Which of the crystals of space group C2/m that contain oxygen has the wanted band gap?

Here the question was which of 8 crystals of space group C2/m that contain oxygen reaches a band gap of 3.06 eV, to within 0.07 eV. The candidates were done one after another with PBEsol+D3(BJ) in GPAW. Before these calculations, the structures were relaxed with PBE, which is a different method from the one used for the values here. What we did know from the start is the mean atomic mass of each crystal:

| candidate | mean atomic mass (u) |
|---|---|
| Li5In3O4 | 36.93 |
| In3Cu5O4 | 60.52 |
| GaInO3 | 46.51 |
| AlInAg2O4 | 52.69 |
| In3Ag5O4 | 78.98 |
| AlGaO3 | 28.94 |
| In2Ge2O7 | 44.26 |
| Mg2In2O5 | 39.80 |

Earlier results for crystals of space group C2/m that contain oxygen show that those with a higher mean atomic mass mostly have a smaller band gap. That gives a sensible way to choose which candidate to try.

For the first run I took GaInO3, and the result is 1.15 eV. Since the value falls short, the next candidate is AlGaO3, whose mean atomic mass of 28.94 u is lower. The result is 3.02 eV. That is close enough to 3.06 eV, so the search stops with this crystal.